### Choosing among crystals that contain nickel to match a set volume per atom

Using PBEsol in SIESTA 5.4.2, we look through 12 crystals that contain nickel one by one for a volume per atom of 11.594 Å³, within 0.300 Å³. The mean atomic mass of all candidates is already available, as shown in the following table.

| candidate | mean atomic mass (u) |
|---|---|
| Cd3Ni4Ge3 (P2/m) | 79.0 |
| Ni3PtSi4 (R3) | 60.4 |
| NiCO3 (R-3c) | 23.7 |
| Al3Ni (R-3m) | 34.9 |
| ScNiO3 (P4mm) | 30.3 |
| MnNiPdPt (Pmmm) | 103.8 |
| Zn3Ni2Cu (P4/mmm) | 62.8 |
| NiCu2Bi (Heusler) | 98.7 |
| CoNiSb6 (C2/m) | 106.0 |
| InNi2Sn (Heusler) | 87.7 |
| BaNi2AsP (I4mm) | 72.1 |
| FeCoNi (P3m1) | 57.8 |

The choice is guided by earlier results for crystals that contain nickel, in which candidates with a higher mean atomic mass mostly have a larger volume per atom.

The search begins with FeCoNi, giving 10.672 Å³. This is below the target, so we move to a crystal with a higher mean atomic mass, namely Zn3Ni2Cu (62.8 u), which gives 11.689 Å³. The result meets the target of 11.594 Å³, so this is the crystal we wanted.